Matching a wanted minimum direct gap within a set of crystals of two elements

Target: a minimum direct gap of 6.3 eV, with a tolerance of 0.2 eV. Candidates: 10 crystals of two elements. Each is calculated in turn with B3LYP in VASP. Before these calculations, the structures were relaxed with rev-vdW-DF2.

The mean atomic masses of all candidates are available beforehand and listed here:

| candidate | structure | mean atomic mass (u) |
|---|---|---|
| BN | P-6m2 | 12.41 |
| HgCl | I4/mmm | 118.02 |
| GaN | P-6m2 | 41.87 |
| HgS | P3_221 | 116.33 |
| InCl | I4/mmm | 75.13 |
| SnSe | Pnma | 98.84 |
| LiCl | I4/mmm | 21.20 |
| ZnS | P6_222 | 48.72 |
| BN | P6_3/mmc | 12.41 |
| CdS | P3_221 | 72.23 |

Earlier results for crystals of two elements point to a trend. A higher mean atomic mass mostly comes with a smaller minimum direct gap, so we pick candidates accordingly.

Candidate one: InCl. Result: 2.8 eV. Because the result is too low, BN (P-6m2) is calculated next. Its mean atomic mass of 12.41 u is lower, and it yields 6.2 eV. The result is close enough to 6.3 eV, so we have found the crystal we were after.